At which biaxial strain in the (001) plane does the in-plane stress of TiZnCdSe4 (I-4) come to -0.8 GPa within 0.2 GPa? This was determined from a series of PET-OMAD-S calculations performed with UPET 0.3.1. Runs are available at -3, -1.5, +1.5 and +3 % and at no other settings.

A calculation at -3 % gives a value of -1.8 GPa. Because more stretching needs more tensile stress, a result that is too low points towards +1.5 %. The calculation at that setting gives 0.8 GPa. From the last two runs, a linear estimate puts the target at approximately -1.3 %. At -1.5 %, the closest available setting, the value is -0.9 GPa. This lies within the tolerance, and the search ends here.